**Finding the biaxial strain in the (010) plane that gives MnFeNiPt (Pmmm) the right maximum atomic spin moment**

At what biaxial strain in the (010) plane does MnFeNiPt (Pmmm) arrive at a maximum atomic spin moment of 2.622 μB, give or take 0.008 μB? The search below answers this with PBE calculations in FLEUR. The geometry of each crystal came from an earlier relaxation with PBEsol, a method other than the one used for the values here. Because runs can only be performed at -1.5, 0, +1.5 and +3 %, the question comes down to choosing among these settings.

To begin with, a run at +3 % gives 2.776 μB.
The search began at the edge of the range, where the result turned out too high. That narrowed the options to settings on one side only, and the following run, with 0 %, gives 2.654 μB.
Heading the right way but not yet far enough, the search pushes on to -1.5 %, where the result is 2.618 μB.
That falls inside the tolerance, which brings the search to a close.
Judging by interpolation between the runs, exactly 2.622 μB lies at around -1.33 %.